For Cr3Se4 (single layer), we want the strain along a shortest lattice vector under uniaxial stress that gives a film height of 8.87 Å within 0.01 Å. Calculations with LDA in CP2K settle this. The set of possible settings is limited to -1, 0, +1 and +2 %.

The first run, at 0 %, gives 8.94 Å. Too high so far, and with one point the direction is unknown. The run at +1 % gives 8.91 Å. A linear estimate from the last two runs puts the target near +2.3 %. We run at +2 %, the closest setting available, and get 8.87 Å. This meets the target of 8.87 Å within the tolerance, so no further runs are needed. In total the search took three runs.